We have 13 crystals that contain yttrium and want one with a formation energy of -0.660 eV/atom, within 0.100 eV/atom. The formation energy is calculated for one candidate at a time, with PBEsol using VASP. For each candidate, the volume per atom is known from earlier calculations:

| candidate | structure | volume per atom (Å³) |
|---|---|---|
| Y2Sc3InN6 | P3m1 | 12.44 |
| LaYSc2O6 | Cm | 13.03 |
| Cs6YSc2As3Se3 | P-62m | 40.05 |
| YSc2N3 | P-3m1 | 12.20 |
| YScO3 | R32 | 12.89 |
| YAl2Ga5O12 | R3 | 9.96 |
| LuY3Mg2 | C2 | 27.69 |
| NaYF4 | R-3m | 13.74 |
| YAgSi | P-62m | 19.28 |
| YTaGe2O6 | P4/mmm | 13.94 |
| LaLuY2O6 | P3m1 | 13.64 |
| YScInN3 | P3m1 | 12.66 |
| YTaW3Mo | R3m | 18.09 |

The choice is guided by earlier results for crystals that contain yttrium. In these, a larger volume per atom mostly comes with a higher formation energy.

The first candidate is LaYSc2O6, with a formation energy of -3.546 eV/atom. That is too low, so the next candidate should have a larger volume per atom: LuY3Mg2, at 27.69 Å³. It gives 0.041 eV/atom. This is above the target. A smaller volume per atom should help. YAgSi has a volume per atom of 19.28 Å³, and its result is -0.681 eV/atom. Since the result lies within the tolerance of the target, this is the crystal we were searching for.